Calculations with PBEsol in VASP 6.6.1 are made one candidate at a time to find which of 11 crystals of space group P-6m2 has a density of 8.5 g/cm³, within 0.3 g/cm³.

For every candidate, the mean atomic mass is known in advance, as listed here.

```
candidate	mean atomic mass (u)
HfNbP2	83.3
In7P	104.3
HfNi6Si3Ge3	64.1
RhRu5	101.4
SrAlGe	62.4
CuHg4As3	136.3
Ag6AsN	92.0
NbCo6Mo	67.8
Ti2SiGe	49.1
Ti6ZnSn	58.9
Ta6AlSiC4	99.1
```

Earlier results for crystals of space group P-6m2 show that a higher mean atomic mass mostly comes with a higher density. This trend guides the choice of candidates. Candidate 1 is Ti2SiGe, and the result is 4.8 g/cm³. The result is too low. The next candidate, HfNbP2, has a higher mean atomic mass (83.3 u) and gives 8.3 g/cm³. This crystal therefore meets the criterion, and the search stops after two runs.